Among 11 crystals that contain boron, one with a mean nearest-neighbour distance of 2.35 Å, within 0.02 Å, was sought by calculating candidates in sequence with tblite 0.8.0 and GFN1-xTB. For all candidates the mean atomic mass is known beforehand, as shown here.

| candidate | structure | mean atomic mass (u) |
|---|---|---|
| AlB6As3N4 | Cm | 27 |
| AlB3P4 | Pmm2 | 23 |
| InB4P5 | Cm | 31 |
| InB5P6 | Amm2 | 30 |
| GaB5AsN5 | P1 | 22 |
| AlB3AsP3 | P3m1 | 28 |
| GaIn2BP4 | P-4m2 | 54 |
| Ga5BAs6 | Cm | 67 |
| Ga5BAs6 | Pmm2 | 67 |
| B6P5N | Cm | 19 |
| Al3BAs4 | P3m1 | 49 |

Among crystals that contain boron, a higher mean atomic mass has mostly gone with a larger mean nearest-neighbour distance in earlier results. This guided the choice of candidates. A first calculation for AlB3P4 gave 1.94 Å. This is too low, so I turned to a crystal with a higher mean atomic mass: GaIn2BP4, whose mean atomic mass is 54 u. It gave 2.35 Å. Its value matches the target of 2.35 Å within the tolerance, so this is the crystal I was looking for.